The question here is the biaxial strain in the (001) plane at which Fe2Co2NiPt (P4mm) attains a strain normal to the plane of 1.943 %, within 0.400 %, and it is answered by calculations with MACE-MPA-0 in MACE. Runs could be performed at -2.4, -1.2, +1.2 and +2.4 % and at no other settings.

The first run, at +2.4 %, gives −3.424 %.

Here the value was too low, and a crystal that is stretched in a plane usually gets thinner across it. The next setting chosen on that basis was −1.2 %, giving 1.875 %.

The result falls within the tolerance, which concluded the search.